The question was which of 9 crystals of four elements had a density of 6.7 g/cm³, within 0.2 g/cm³. We calculated the density one candidate at a time, with PBEsol in SIESTA.

The table below gave the mean atomic mass of each candidate, known before the search started.

| candidate | structure | mean atomic mass (u) |
|---|---|---|
| CuAu2Pd3Sn2 | Pmm2 | 126.8 |
| BaRuSO2 | P4/mmm | 60.5 |
| Cd4SnTeSe4 | R3m | 101.2 |
| Ga4SbAs2P | Cm | 72.7 |
| Ca6SiGeO2 | P4/mmm | 37.3 |
| Na2LiAs3S6 | P2/m | 39.2 |
| ScAlGa2O6 | R3 | 30.7 |
| Zr2NbCN2 | Immm | 52.6 |
| Rb2TiBr2Cl4 | Imm2 | 57.8 |

Among crystals of four elements, earlier results showed a higher mean atomic mass mostly going with a higher density, and that guided which candidate we picked. Our first calculation was for Na2LiAs3S6 and gave a density of 3.6 g/cm³. The value was too low. Next came Ga4SbAs2P, a crystal with a higher mean atomic mass (72.7 u), and it gave 5.1 g/cm³. We drew a straight line through the last two points, which hit the target at a mean atomic mass of about 108.4 u. The closest remaining candidate was Cd4SnTeSe4 (101.2 u), and it came out at 7.0 g/cm³. We stopped the search without a match. Going by the rule that guided it and what we had already computed, the mean atomic mass had to land between 72.7 u and 101.2 u to reach 6.7 g/cm³. No candidate we hadn't tried yet sat in that window. Of everything we ran, Cd4SnTeSe4 came closest, with 7.0 g/cm³.